### Searching crystals that contain zirconium for one with a wanted volume per atom

Here is how I searched the 12 crystals that contain zirconium for one with a volume per atom of 12.0 Å³, to within 0.5 Å³. Each volume per atom was calculated separately with vdW-DF-cx in SIESTA.

The table below lists the mean atomic mass of each candidate, which was already known.

| candidate | structure | mean atomic mass (u) |
|---|---|---|
| ZrOs | CsCl type | 140.73 |
| ZrGeO4 | P2_1/c | 37.98 |
| ZrHfS4 | P2_1/m | 66.33 |
| ZrMnBr2O2 | Pmm2 | 56.33 |
| Zr3CN2 | C2/m | 52.28 |
| ZrPtSi | Pnma | 104.80 |
| ZrPd4Te5Se5 | P3m1 | 103.32 |
| ZrNbC2 | P-3m1 | 52.04 |
| ZrTiTa12 | R-3 | 165.04 |
| ZrTiGe | Cmcm | 70.57 |
| ZrGe2SnO8 | P-1 | 40.27 |
| Zr10AlSnPb6 | P-31m | 127.84 |

For crystals that contain zirconium, earlier results show the mean atomic mass and volume per atom mostly rise together: where the mean atomic mass is higher, the volume per atom is mostly larger as well. That guided the choice. I started with ZrGe2SnO8, whose volume per atom came out at 10.3 Å³. To bring the value up, the next candidate needed a higher mean atomic mass, so I took ZrMnBr2O2 (56.33 u), which gave 20.4 Å³. Since the result was above the target, I moved to ZrNbC2, with a lower mean atomic mass of 52.04 u, and got 11.9 Å³. That matches 12.0 Å³, so this crystal is the one the search was after.